The search determines the share of Pb replaced by Ba at which the lattice parameter b of PbSO3 (Pnma) reaches 5.553 Å to within 0.005 Å, using PBEsol calculations in Quantum ESPRESSO 7.5. Results are available solely for 0, 25, 50, 75 and 100 %.

A first calculation at 0 % yields 5.463 Å. A value below the target at the outermost setting leaves settings on one side only. The next, 25 %, yields 5.481 Å. A further step, to 50 %, yields 5.486 Å. Continuing in the same direction to 75 % gives 5.529 Å. By a straight line through the two latest runs, the target lies at about 89 %, so 100 % is next, giving 5.555 Å. The target of 5.553 Å is thus met within the tolerance.